### Screening films with (010) faces that contain lead for a given work function

The aim is to find which of 9 films with (010) faces that contain lead has a work function of 4.6 eV, to within 0.1 eV. The work function is calculated for one candidate at a time with PBE in the unnamed code. The candidates and their mean nearest-neighbour distance, as obtained in earlier calculations, are tabulated below.

| candidate | crystal structure | film | mean nearest-neighbour distance (Å) |
|---|---|---|---|
| K2SiPbTe4(010) | C2/m | 10.5 Å | 2.94 |
| Si3Ge4SnPbC(010) | Cm | 7.8 Å | 2.27 |
| BaAu2PbO4(010) | C2/m | 5.7 Å | 2.08 |
| SnPbTe2(010) | C2/m | 6.9 Å | 3.14 |
| Sn3PbO8(010) | Cmmm | 3.5 Å | 2.05 |
| Na2Au2GePb(010) | Cm | 4.6 Å | 2.72 |
| SiGe2Pb(010) | Cm | 8.4 Å | 2.52 |
| AuPtSn4Pb4(010) | – | 12 Å, Pb at the surface | 2.85 |
| Cu2Au2Sn3Pb(010) | – | 11 Å, Pb at the surface | 2.68 |

For films with (010) faces that contain lead, previous results indicate that the work function is mostly smaller where the mean nearest-neighbour distance is larger, and the search makes use of this. Cu2Au2Sn3Pb(010) is taken first, and its work function is 4.1 eV. With the value below the target, a candidate with a smaller mean nearest-neighbour distance is needed, and SiGe2Pb(010) (2.52 Å) gives 4.6 eV. The result is within tolerance of the target, which identifies this as the crystal sought.